For NbVRu2N4 (Cm), we searched for the biaxial strain in the (001) plane that brings the density to 8.211 g/cm³, allowing a deviation of 0.020 g/cm³, using PBE as implemented in the unnamed plane-wave code. Runs are available at -1.2, 0, +1.2 and +2.4 % and at no other settings.

At 0 %, the starting point, the result is 8.325 g/cm³.
The value so far is too high. Since stretching a crystal usually lowers its density, the next run moved to +1.2 %, which gave 8.221 g/cm³.
The result falls within the tolerance, so this setting is the one we keep.